# Screening crystals that contain silver for a wanted formation energy

Target: a formation energy of -0.761 eV/atom, within 0.060 eV/atom, for one of 9 crystals that contain silver. Calculations are done one at a time with PBE+U in VASP. For each candidate the table gives the mean atomic mass, which is known beforehand.

| candidate | structure | mean atomic mass (u) |
|---|---|---|
| CrNi4Ag5O10 | P-1 | 49.3 |
| FeAgSbO4 | P4_322 | 49.9 |
| Mn2Ag2F7 | Imma | 41.7 |
| V2AgF8 | P2_1/c | 32.9 |
| GaCoAg2F7 | Imma | 43.4 |
| MnAg3O3 | P4_2/mnm | 60.9 |
| Gd2Al5Ga2Ag | P4mm | 69.7 |
| CrCuAgO3 | Pnna | 45.2 |
| V3CoAgO8 | Cm | 34.4 |

For crystals that contain silver, earlier results link a higher mean atomic mass with a higher formation energy in most cases. Candidates are picked with this in mind.

Starting with Mn2Ag2F7, the formation energy comes out at -2.283 eV/atom. The result lies below the target. The next candidate therefore has a higher mean atomic mass: MnAg3O3, at 60.9 u, which gives -0.794 eV/atom. It meets the target of -0.761 eV/atom. This is the crystal sought.